The question is which of 10 crystals of two elements has a minimum optical phonon frequency of 168.91 cm⁻¹, within 5.00 cm⁻¹. I calculated the minimum optical phonon frequency for one candidate at a time, with optB86b-vdW in VASP 6.6.1.

Each candidate's volume per atom is known from earlier calculations, as follows:

```
candidate             volume per atom (Å³)
TaAl3 (I4/mmm)                        15.8
Pt2Si (antifluorite)                  15.6
TiAs (NiAs type)                      17.5
ScB2 (P6/mmm)                         10.0
TaN (NiAs type)                       10.6
Si3Ge (R3m)                           20.9
TaAl (WC type)                        17.1
Mg3Bi2 (P-3m1)                        28.1
ThSn3 (Cu3Au type)                    26.4
MoSe2 (P6_3/mmc)                      20.5
```

Among crystals of two elements, a larger volume per atom mostly goes with a lower minimum optical phonon frequency. That is what earlier results show. It guided my choice here. The search began with ThSn3. That gives 76.76 cm⁻¹. The result is below the target. I moved to a crystal with a smaller volume per atom, Si3Ge with 20.9 Å³. It comes out at 91.99 cm⁻¹. Too low, so I picked TaAl, whose volume per atom is smaller at 17.1 Å³. Its result is 169.70 cm⁻¹. This is the one. The search among the crystals stops here.